**A search among crystals of the Cu3Au type that contain platinum for a given elastic constant C11**

Which of 9 crystals of the Cu3Au type that contain platinum reaches an elastic constant C11 of 274.51 GPa, within 2.00 GPa? Each candidate is calculated in turn with PET-OMAD-S in UPET.

The formation energy of each candidate, known from earlier calculations, is listed below.

| candidate | formation energy (eV/atom) |
|---|---|
| CdPt3 | −0.173 |
| InPt3 | −0.369 |
| ZnPt3 | −0.323 |
| Pd3Pt | −0.030 |
| ScPt3 | −1.054 |
| Pt3Sn | −0.399 |
| ZrPt3 | −1.055 |
| AgPt3 | 0.029 |
| Cu3Pt | −0.132 |

The choice is guided by earlier results for crystals of the Cu3Au type that contain platinum, in which the elastic constant C11 is mostly lower where the formation energy is higher.

The calculation for ZrPt3, taken first, yields 331.76 GPa. Too high. Moving to a higher formation energy, the next candidate is ZnPt3 (−0.323 eV/atom), which gives 275.85 GPa. This is the crystal in question, and no further candidates need be examined.